## Searching crystals that contain aluminium for a given Debye temperature

Which of 13 crystals that contain aluminium has a Debye temperature of 569 K, to within 20 K? The Debye temperature is calculated with r2SCAN in the unnamed code, one candidate at a time.

Each candidate's mean atomic mass is known beforehand. The values are as follows.

| candidate | mean atomic mass (u) |
|---|---|
| Al5Co4Pt (P4/mmm) | 57 |
| AlGaIn2O6 (R3) | 42 |
| TiAlIr2 (P4/mmm) | 115 |
| Al3CuAg (P3m1) | 50 |
| AlIr2W (P4/mmm) | 149 |
| AlRu2Mo (Heusler) | 81 |
| Ti6AlNi (Pm-3) | 47 |
| Sc3AlN4 (P4/mmm) | 27 |
| Al6Cu3PtRu2 (P4/mmm) | 62 |
| Al5AsN4 (I-4) | 27 |
| V2ZnAl5 (Cmmm) | 38 |
| Zn2AlAgTe4 (I-42m) | 97 |
| HfZn3Al2Ga (C2/m) | 71 |

For crystals that contain aluminium, earlier results link a higher mean atomic mass with a lower Debye temperature in most cases. That trend steers the choice of candidate.

1. For HfZn3Al2Ga, the first candidate, the Debye temperature is 361 K.
2. Too low. The next candidate should have a lower mean atomic mass, so V2ZnAl5 (38 u) is tried. It gives 658 K.
3. A straight line through the two latest results meets the target at a mean atomic mass of about 48 u. Ti6AlNi (47 u) is the nearest still untried, and it gives 353 K.
4. A straight line through the last two results puts the target at a mean atomic mass of about 41 u. Of those left, AlGaIn2O6 comes nearest (42 u) and gives 568 K.

This is the crystal in question, and the search ends.